We seek the biaxial strain in the (11-20) plane that brings the strain normal to the plane of CoNiO2 (R-3m) to 1.84 %, within 0.20 %, using rigid-ion Morse calculations in LAMMPS 22 Jul 2025. Only the settings -2.4, -1.2, +1.2 and +2.4 % are available for calculation.

First run, at +1.2 %: −0.73 %. Result so far: too low. Known relation: a crystal that is stretched in a plane usually gets thinner across it. Next setting accordingly: −1.2 %. Value: 0.82 %. The last two runs, joined by a straight line, put the target near −2.8 %. Run at −2.4 %, the closest available: 1.72 %. That meets the target of 1.84 % within the tolerance, so no further run is needed.